GaSb (zinc blende): finding the thickness of a film with (110) faces that gives a target surface energy

The aim is to find the thickness of a film with (110) faces at which the surface energy of GaSb (zinc blende) reaches 0.461 J/m², within 0.001 J/m². Calculations with PBE in GPAW are used to answer this. Only the settings 4.4, 8.8, 13.2 and 17.6 Å were available for the runs.

The first run, at 4.4 Å, gives 0.365 J/m². The opening run sat at one end of the available settings, and the value it produced was too low. The remaining candidates all lie on one side, so 8.8 Å comes next. Its result is 0.449 J/m². The last step went in the right direction but not far enough, so the next run is at 17.6 Å, further on. It gives 0.461 J/m². The value is close enough to the target, and the search ends after three runs.